Sought is the biaxial strain in the (0001) plane at which CuO (P6_3/mmc) has a volume per atom of 12.706 Å³, within 0.005 Å³. Calculations with PBE+D3(BJ) in VASP are used. Results can be obtained at 0, +1, +2 and +3 % and at no intermediate or additional settings.

At 0 %, a value of 12.600 Å³ is obtained. It is known that stretching a crystal usually gives it more volume. With the current value too low, +1 % was therefore chosen next, and 12.669 Å³ was obtained. The linear estimate based on the last two runs is +1.5 %. Taking the nearest available setting, +2 %, yields 12.706 Å³. With this, 12.706 Å³ is matched within the tolerance after three runs, and the search is closed.

A complete list of the runs, in chronological order, is given below.

\begin{tabular}{lr}
\hline
strain (\%) & volume per atom (Å³) \\
\hline
0 & 12.600 \\
1 & 12.669 \\
2 & 12.706 \\
\hline
\end{tabular}